This section searches 8 crystals of space group P4/mmm that contain tungsten for an elastic constant C11 of 540.3 GPa, with a tolerance of 10.0 GPa. We compute the elastic constant C11 of one candidate after another with PBE in CP2K.

The starting point is the mean nearest-neighbour distance of each candidate, which earlier calculations supply as follows.

```json
[
  {"candidate": "NiW", "mean nearest-neighbour distance (Å)": 2.661},
  {"candidate": "Re3W", "mean nearest-neighbour distance (Å)": 2.701},
  {"candidate": "TaAl6W", "mean nearest-neighbour distance (Å)": 2.768},
  {"candidate": "TaRh6W", "mean nearest-neighbour distance (Å)": 2.726},
  {"candidate": "Nb3W", "mean nearest-neighbour distance (Å)": 2.830},
  {"candidate": "WMo3", "mean nearest-neighbour distance (Å)": 2.739},
  {"candidate": "PdW", "mean nearest-neighbour distance (Å)": 2.726},
  {"candidate": "Ta3W", "mean nearest-neighbour distance (Å)": 2.833}
]
```

The choice of the next candidate follows a trend seen in earlier results for crystals of space group P4/mmm that contain tungsten: a larger mean nearest-neighbour distance mostly comes with a lower elastic constant C11.

The search starts with WMo3. Its elastic constant C11 is 441.7 GPa. We are below the target and move to Re3W, whose mean nearest-neighbour distance of 2.701 Å is smaller. This gives 547.1 GPa. This is the crystal the search looks for, and the search ends after two runs.